Calculations with PBEsol in VASP are run on 10 crystals that contain erbium in turn. The aim is a volume per atom of 15.952 Å³. The tolerance is 0.600 Å³.

The table below gives the known mean atomic mass of each candidate.

```
candidate              mean atomic mass (u)
ErYCdHg (F-43m)                      142.29
ErSc (WC type)                       106.11
ErCoCuB2 (I-4m2)                      62.27
ErMnCoSi2 (I-4m2)                     67.46
ErNi2B2C (I4/mmm)                     53.05
ErTl3 (Cu3Au type)                   195.10
ErHfC4 (Pmmm)                         65.63
ErAgSn (half-Heusler)                131.28
KErZnH6 (P3m1)                        30.87
ErMn2AlAs (I4mm)                      75.81
```

Earlier results for crystals that contain erbium show that those with a higher mean atomic mass mostly have a larger volume per atom. This guides the choice of candidates.

The search starts with ErAgSn. The result is 24.776 Å³.

This result is too high. The next candidate therefore has a lower mean atomic mass. It is ErMnCoSi2, with a mean atomic mass of 67.46 u. Its result is 14.605 Å³.

Fitting a straight line to the last two results gives a mean atomic mass of about 75.91 u. Of the candidates left, ErMn2AlAs is closest, with 75.81 u. It yields 16.257 Å³.

This is the crystal the search was looking for. It was found after three runs.